## Tuning the Fermi velocity of TiRh (P4/mmm) through the strain along [001] under uniaxial stress

To find the strain along [001] under uniaxial stress at which TiRh (P4/mmm) attains a Fermi velocity of 3.49 ×10⁵ m/s, within 0.01 ×10⁵ m/s, we performed a series of r2SCAN calculations with VASP. Since runs are possible only at -3, -1.5, 0, +1.5 and +3 %, the answer is restricted to these values.

Starting at 0 %, we obtain 3.57 ×10⁵ m/s. As this exceeds the target and the direction of the dependence was not yet known, we made a second run at −1.5 % and obtained 3.49 ×10⁵ m/s. The result is thus within the tolerance, and the search concluded after two runs in total.